The question is which of 8 crystals of space group P4mm has a band gap of 2.36 eV, within 0.06 eV. I answer it by calculating the candidates one after another with G0W0@PBE in VASP 6.6.1. The starting point was a set of structures relaxed earlier with rev-vdW-DF2. For every candidate I already have the mean atomic mass, given in this table.

| candidate | mean atomic mass (u) |
|---|---|
| MgSnO2 | 44 |
| Pb2SeS | 131 |
| LiSbO2 | 40 |
| SnPbO2 | 89 |
| GePbO2 | 78 |
| MgGeO2 | 32 |
| ZnSnO2 | 54 |
| GeSnO2 | 56 |

I used a trend from earlier results for crystals of space group P4mm. Those with a higher mean atomic mass mostly have a smaller band gap. First I calculated LiSbO2, and the band gap is 2.45 eV. Above target, so the next candidate is MgSnO2, with a higher mean atomic mass of 44 u. It gives 2.65 eV. The result for MgSnO2 moved away from the target, against the rule of thumb, so the mean atomic mass is not all that counts. I continue the search. Since the result is too high, I moved to ZnSnO2, whose mean atomic mass is higher at 54 u. The result is 2.40 eV. This crystal is the one that matches the target of 2.36 eV, so the search is complete.